Candidates among crystals that contain selenium with a prescribed density

Sought: a crystal among 12 crystals that contain selenium whose density is 3.861 g/cm³, within 0.100 g/cm³. The density is obtained with SevenNet-l3i5 in SevenNet, for one candidate at a time. The following table gives the known mean atomic mass of each candidate.

```
candidate            mean atomic mass (u)
ZnAg2GeSe2S2 (Fmm2)                 71.98
Hg4TeSe3 (P3m1)                    145.86
Li2Ga2Se3S (Cm)                     52.79
LiSiBSe4 (I-4)                      51.67
AgTe2Se (I4/mmm)                   110.51
Sn4Se3S (P4/mmm)                    92.98
InCuSe2 (R-3m)                      84.08
Mg3Se2S (Imm2)                      43.82
Zn3Cd2Se2S3 (R3m)                   67.51
Ge3SnTe2Se2 (Pm)                    93.72
NbCu3SeS3 (R3m)                     57.34
LiInSe2 (I-42d)                     69.93
```

Among crystals that contain selenium, a higher mean atomic mass has mostly been found together with a higher density in earlier results, and the selection was guided accordingly.

1. The search begins with Mg3Se2S, which gives 2.841 g/cm³.
2. A crystal with a higher mean atomic mass is required, as the last value is too low. Zn3Cd2Se2S3, whose mean atomic mass is 67.51 u, yields 4.679 g/cm³.
3. The straight line through the two latest results indicates a mean atomic mass of about 56.97 u. Among those left, NbCu3SeS3, at 57.34 u, is nearest. It yields 4.392 g/cm³.
4. The last value lies above the target. Moving to a lower mean atomic mass, LiSiBSe4 (51.67 u) is calculated, and 3.792 g/cm³ is obtained.

The target 3.861 g/cm³ is thereby met, so this crystal was taken as the one looked for.